Calculations with PET-MAD-S 1.6 in UPET 0.3.1 show at which biaxial strain in the (001) plane the volume per atom of CaLiAlP2 (Pmmm) comes to 23.440 Å³, within 0.020 Å³. The available settings are -2.25, -1.5, -0.75 and 0 %. No others can be used.

The first run, at 0 %, gives 23.680 Å³.
The current result is too high. Because stretching a crystal usually gives it more volume, the search turned to -1.5 %, which gave 23.434 Å³.
This matches the target within the tolerance, so the search ends after two runs.
An interpolation between the runs gives about -1.463 % for exactly 23.440 Å³.